At which share of Te replaced by S does the bulk modulus of MgZnCd2Te4 (I-4) come to 50 GPa, within 1 GPa? This question is answered here with PET-OMat-S calculations in UPET. Only the settings 25, 50, 75 and 100 % were available for the runs.

The first run, at 100 %, gives 57 GPa.
Run one used an end setting and came out too high. That leaves settings on one side only. Next is 50 %, which gives 45 GPa.
The last two runs give a straight line that meets the target at roughly 71 %, and the run at the closest available setting, 75 %, gives 50 GPa.
This is close enough to the target of 50 GPa, so the search ended after three runs.